Target: a lattice parameter c of 7.2411 Å for MgNi3O4 (Pm-3m), within 0.0040 Å. The setting varied is pressure, and the lattice parameter c is calculated with rigid-ion Morse using LAMMPS. Only the following settings can be checked: 0, 1.5, 3 and 6 GPa.

Starting at 6 GPa yields 7.2060 Å. Current result: too low. It is known that pressure usually shortens the lattice parameters. That points to 3 GPa, which gives 7.2405 Å. The result meets the target (7.2411 Å) within tolerance. Search complete.